Question for this entry: which of the 10 films that contain zinc reaches an ionisation energy of 6.0 eV (within 0.1 eV)? Each candidate gets its own HSE06 calculation in VASP. The structures are not relaxed at this level. I took them from a PBEsol relaxation done beforehand.

From earlier calculations I already have the band gap of each candidate:

| candidate | crystal structure | film | band gap (eV) |
|---|---|---|---|
| Mg4ZnO5(100) | – | 9 Å, Mg at the surface | 1.2 |
| Zn3W3S4O8(001) | – | 7 Å, S at the surface | 2.8 |
| MgZn2CdS4(11-20) | R3m | 9.8 Å | 3.4 |
| Mg5Zn5Te6S4(110) | – | 11 Å, S at the surface | 2.4 |
| ZnGeN2(010) | Pna2_1 | 16.0 Å | 3.0 |
| ZnSe(110) | – | 8 Å, Se at the surface | 3.0 |
| ZnCdTe2(110) | I-42d | 8.9 Å | 2.5 |
| ZnHgSeS(11-20) | P3m1 | 4.0 Å | 3.1 |
| MgZn2S3(11-20) | P3m1 | 3.9 Å | 4.1 |
| MgZnHg3Te5(100) | Imm2 | 9.1 Å | 1.7 |

For films that contain zinc, earlier results suggest that when the band gap is larger, the ionisation energy is mostly higher as well. That guides my next pick. Starting with MgZnHg3Te5(100), I get an ionisation energy of 5.6 eV. Below target. Next candidate: Mg5Zn5Te6S4(110), band gap 2.4 eV, which is larger. It gives 5.9 eV. Good enough: this crystal meets the target, and it took two runs.